The question is which of 10 elemental crystals has a minimum direct gap of 1.930 eV, within 0.200 eV. The minimum direct gap is calculated with optB86b-vdW in VASP, one candidate at a time. Previous calculations provide the volume per atom for all candidates, as follows:

```
candidate  structure  volume per atom (Å³)
Se            P3_221                 25.21
Si              C2/m                 21.06
B               R-3m                  7.25
Si          P6_3/mmc                 20.28
Si           diamond                 20.29
Ne               fcc                 18.25
Si              Cmcm                 21.81
C            diamond                  5.69
S             P3_221                 23.82
Si             I-43m                 22.26
```

The choice of candidates rests on earlier results for elemental crystals: those with a larger volume per atom mostly have a smaller minimum direct gap.

The search begins with C, whose minimum direct gap is 5.604 eV.

Too high. I moved to a larger volume per atom with B (7.25 Å³), which gives 1.804 eV.

This is the crystal in question. The search is finished after two runs.